## The density of Mg3ZnO4 (P4/mmm) as a function of strain along [001] under uniaxial stress

For Mg3ZnO4 (P4/mmm), we seek the strain along [001] under uniaxial stress at which the density comes to 4.69 g/cm³ within 0.01 g/cm³, using LDA calculations in VASP 6.6.1. Calculations are available only at -4.5, -3, -1.5 and 0 %, so the answer must be chosen from these settings.

A first calculation at 0 % yields 4.60 g/cm³. It is known that stretching a crystal usually lowers its density. The present value is too low, so the search moves to -1.5 % and obtains 4.63 g/cm³.

From a linear estimate based on the last two runs, the target should lie near -4.5 %. The run at -4.5 %, the nearest available setting, gives 4.69 g/cm³. At -4.5 %, the result of 4.69 g/cm³ is close enough to 4.69 g/cm³. In total the search took three runs.